**The Young's modulus of crystals with the cubic perovskite structure and the choice of a candidate**

Which of 13 crystals with the cubic perovskite structure has a Young's modulus of 289.4 GPa, within 10.0 GPa? The Young's modulus is calculated with r2SCAN in VASP, one candidate at a time. Earlier calculations give the formation energy of each candidate, listed below.

```
candidate	formation energy (eV/atom)
SrSnO3	-2.516
CsGeBr3	-1.340
CaTiO3	-3.426
YAlO3	-3.585
AlInO3	-2.141
KCdF3	-2.680
CaWO3	-2.470
YCuO3	-2.106
CsSnBr3	-1.473
CsPbBr3	-1.592
BaRuO3	-2.060
BaSiO3	-2.766
BaTiO3	-3.451
```

The choice is guided by earlier results for crystals with the cubic perovskite structure: in these, a higher formation energy mostly accompanies a lower Young's modulus.

Starting with CsSnBr3, the result is 25.8 GPa. As the value is below the target, KCdF3 is tried next, having a lower formation energy (-2.680 eV/atom). It yields 64.3 GPa. The value lies below the target. The next candidate has a lower formation energy: YAlO3, at -3.585 eV/atom, which gives 376.9 GPa. The last two results, joined by a straight line, point to a formation energy near -3.332 eV/atom. The closest remaining candidate, CaTiO3 (-3.426 eV/atom), gives 291.0 GPa. This lies within the tolerance of the target, and the crystal is the one looked for. The search ends after four runs.